Calculations at the r2SCAN+rVV10 level with the unnamed code were used to find the pressure for which the density of SiS2 (2H-MoS2 type) equals 3.78 g/cm³ to within 0.06 g/cm³. Runs can be performed only at the settings -1, 0, 0.9, 2.1, 4.5, 9, 15, 22.5 and 30 GPa, and no intermediate values are accessible.

A value of 3.62 g/cm³ resulted from the initial run at 22.5 GPa. The value obtained so far was too low. Since pressure raises the density, the search moved to 30 GPa, which gave 3.79 g/cm³. This is within the tolerance, and the search was therefore ended.